Using PBEsol in Quantum ESPRESSO, we searched for the strain along [110] under uniaxial stress giving a Fermi velocity of 2.88 ×10⁵ m/s for Al3Mo (I4/mmm), to within 0.02 ×10⁵ m/s. Only the settings -0.8, 0, +0.8 and +1.6 % were accessible to the calculations.

At 0 %, the first result was 3.11 ×10⁵ m/s.

The result exceeded the target. To find the direction, a second run followed at +0.8 %, which gave 2.99 ×10⁵ m/s.

Following a straight line through the previous two runs to about +1.53 %, we ran at the nearest setting, +1.6 %, and obtained 2.88 ×10⁵ m/s.

This was within the tolerance, and the search ended after three runs.